Out of 12 crystals of space group C2/m, I want one whose effective electron mass comes to 0.462 mₑ within 0.030 mₑ. The calculations use r2SCAN+D3(BJ) in the unnamed plane-wave code, and I do them for one candidate at a time.

Earlier calculations give the minimum direct gap for each candidate, as follows.

| candidate | minimum direct gap (eV) |
|---|---|
| NbBr3O | 1.80 |
| Al2Se5 | 1.77 |
| BiSbSe3 | 0.75 |
| HfSn2Se2S4 | 0.93 |
| MgSb2O6 | 2.16 |
| LiAsI4 | 1.72 |
| KSn2BiO6 | 2.51 |
| BiBr | 0.98 |
| Sc4In3N7 | 1.30 |
| Si3GeO8 | 5.00 |
| TiGeTe6 | 0.51 |
| Bi4Sb2Te9 | 0.60 |

I picked the candidate using earlier results for crystals of space group C2/m, where the effective electron mass is mostly larger when the minimum direct gap is larger. I began with Al2Se5. Its effective electron mass comes out as 0.293 mₑ. Below the target, so next comes MgSb2O6, whose minimum direct gap is larger at 2.16 eV. It gives 0.318 mₑ. That is too low, so the next candidate should have a larger minimum direct gap. I chose KSn2BiO6, whose minimum direct gap is 2.51 eV. It gives 0.419 mₑ. The value lies below the target, which points to a larger minimum direct gap. The next candidate is Si3GeO8, with 5.00 eV, and it yields 0.474 mₑ. This is the crystal I was looking for, so the search ends here.